Target: an elastic constant C33 of 225.22 GPa, within 20.00 GPa. Candidates: 8 crystals that contain carbon. Method: PBEsol in the unnamed plane-wave code, one candidate per run. Known values of formation energy from earlier calculations:

\begin{tabular}{lr}
\hline
candidate & formation energy (eV/atom) \\
\hline
HfNbC2 (P-6m2) & -0.1920 \\
Mn2FeAs6C6 (P-31m) & 1.3586 \\
Si2GeC (P-4m2) & 0.2778 \\
ZrTaNbVC4 (R3m) & -0.6607 \\
LiCSN (R3m) & -0.3357 \\
HfVSiC (P4/mmm) & 0.1514 \\
HfSi4C5 (I-4) & -0.1347 \\
TaNbRuC (P-6m2) & -0.4106 \\
\hline
\end{tabular}

This trend holds for crystals that contain carbon in earlier results: a higher formation energy mostly means a lower elastic constant C33. It guides the next choice. The search begins with HfSi4C5, which gives 316.19 GPa. Since the value is too high, we try HfVSiC. Its formation energy of 0.1514 eV/atom is higher. The result is 486.39 GPa. HfVSiC breaks the rule of thumb. Its result lies further from the target. Other factors besides formation energy matter. The search continues. Since the value is too high, we try Mn2FeAs6C6. Its formation energy of 1.3586 eV/atom is higher. The result is 24.87 GPa. Below the target, the search moves to a lower formation energy and takes Si2GeC (0.2778 eV/atom). This gives 223.65 GPa. This crystal matches the target of 225.22 GPa. No further candidates are needed.